The aim is to find, among 14 crystals that contain tellurium, a crystal whose formation energy is −0.5106 eV/atom to within 0.0300 eV/atom. Candidates are calculated one after another using PBEsol in Quantum ESPRESSO 7.5.

The mean atomic mass of each candidate is already known and is listed below.

| candidate | structure | mean atomic mass (u) |
|---|---|---|
| GePb4TeSe4 | R3m | 134 |
| ZnHg2Te2S | Imm2 | 126 |
| CuAgHgGeTe4 | Ama2 | 119 |
| Hg4SnTeS4 | R3m | 118 |
| Mg2TeSe | I-42d | 64 |
| Be2Cd4Te5Se | Pmm2 | 99 |
| Mg2Zn2Te3S | Cm | 74 |
| Cr3PtTe3Se | P3m1 | 102 |
| Sn5Te2S3 | R-3m | 94 |
| CdHg6Te4Se3 | R3m | 147 |
| Cd3TeSe2 | P6_3mc | 104 |
| Pb5TeSe4 | C2/m | 148 |
| Cd5TeSe4 | Imm2 | 101 |
| Na2LiTe3 | Cmcm | 73 |

The selection is guided by a trend seen in earlier results for crystals that contain tellurium: those with a higher mean atomic mass tend to have a higher formation energy.

1. For the first candidate, Mg2TeSe, the formation energy comes out as −1.0073 eV/atom.
2. The result is too low, so a crystal with a higher mean atomic mass is taken next: Cd3TeSe2, with a mean atomic mass of 104 u. It gives −0.4747 eV/atom.
3. A linear estimate places the target at a mean atomic mass of about 101 u. The closest remaining choice, Cd5TeSe4 with 101 u, returns −0.5126 eV/atom.

This crystal therefore meets the requirement, and the search concludes after three runs.